The aim of this search is to find the biaxial strain in the (001) plane at which the density of BaCaTi2O6 (Fm-3m) reaches 5.16 g/cm³, within 0.02 g/cm³. Each setting is checked by a calculation with PBEsol in VASP. The available settings are -2.4, -1.2, 0, +1.2 and +2.4 %, and runs at any other setting are not possible.

At −2.4 %, the starting point, the result is 5.26 g/cm³. The value obtained so far is too high. Because stretching a crystal usually lowers its density, the search moves to −1.2 %, which gives 5.17 g/cm³. This result lies within the tolerance around the target of 5.16 g/cm³, so the search stops here after two runs.